Among 11 crystals that contain lead, we look for a density of 4.44 g/cm³, within 0.30 g/cm³. Calculations with r2SCAN in VASP test the candidates one after another. The mean atomic mass of each candidate is already known:

\begin{tabular}{lr}
\hline
candidate & mean atomic mass (u) \\
\hline
LaTaPb2O6 (P4/mmm) & 83.0 \\
Si8Pb5C (R3m) & 90.9 \\
In3Pd12Pb (Im-3m) & 114.3 \\
Ba2ZrPbO6 (I4/m) & 66.9 \\
Ge11Pb5 (P3m1) & 114.7 \\
Mg4PbSe2S3 (I4mm) & 55.9 \\
PbCl2 (rutile) & 92.7 \\
SnPb2S3 (P-3m1) & 104.9 \\
CuPbSe2 (P4/mmm) & 107.2 \\
InPd12Pb3 (Im-3m) & 125.8 \\
MgPbAs2 (P3m1) & 95.3 \\
\hline
\end{tabular}

Earlier results for crystals that contain lead show a trend. Those with a higher mean atomic mass mostly have a higher density. This guides the choice.

First up: In3Pd12Pb, with a density of 11.65 g/cm³. That is too high. So a crystal with a lower mean atomic mass comes next: Mg4PbSe2S3, whose mean atomic mass is 55.9 u. It gives 4.26 g/cm³. The result matches 4.44 g/cm³ within the tolerance. The search among the crystals stops here.